**Adjusting the biaxial strain in the (0001) plane to set the Debye temperature of InAlN2 (R-3m)**

Calculations at the PBEsol level in Quantum ESPRESSO were used to locate the biaxial strain in the (0001) plane at which InAlN2 (R-3m) attains a Debye temperature of 657.39 K, to within 3.00 K. Runs can be carried out only at -1, 0, +1 and +2 %, with no intermediate settings.

The first run, at -1 %, gives 696.97 K. With the first run placed at one end of the range of settings and its result too high, all remaining candidates lie on a single side. Among them, 0 % comes next, and it gives 677.92 K. The linear estimate based on the last two runs is about +1.1 %, and the closest setting that can be used, +1 %, gives 657.12 K. Since this is within the tolerance, the search is complete after three runs.